At what strain along [110] under uniaxial stress does the transverse strain of NaCuSe (P4/nmm) equal -0.39 % to within 0.08 %? This is determined by PET-MAD-S 1.6 calculations in UPET 0.3.1. Calculations are available only at the following settings: -2.4, -1.2, +1.2 and +2.4 %.

A first calculation at -2.4 % returns 0.82 %. Present result: too high. Relevant relation: a crystal that is stretched in one direction usually shrinks across it. Next setting: -1.2 %. Result at -1.2 %: 0.39 %. A straight line through the last two runs reaches the target at about +1.0 %. The nearest available setting is +1.2 %, which gives -0.39 %. With this result the target of -0.39 % is reached within the tolerance, and the search stops.